We seek the biaxial strain in the (0001) plane for which the maximum zone-centre phonon frequency without LO shift of Cd2SeS (P3m1) equals 356.31 cm⁻¹ within 0.50 cm⁻¹. The calculations are done with Stillinger-Weber using LAMMPS 22 Jul 2025. Runs were possible only at the settings 0, +0.75, +1.5 and +2.25 %.

We begin at +0.75 %. The result is 359.79 cm⁻¹. The value is too high. A single run cannot show the trend, so we also run at +2.25 %. That gives 352.85 cm⁻¹. The last two runs suggest, on a straight line, a setting of about +1.50 %. The closest available choice is +1.5 %, which gives 356.36 cm⁻¹. The result is within the tolerance. No further runs are needed.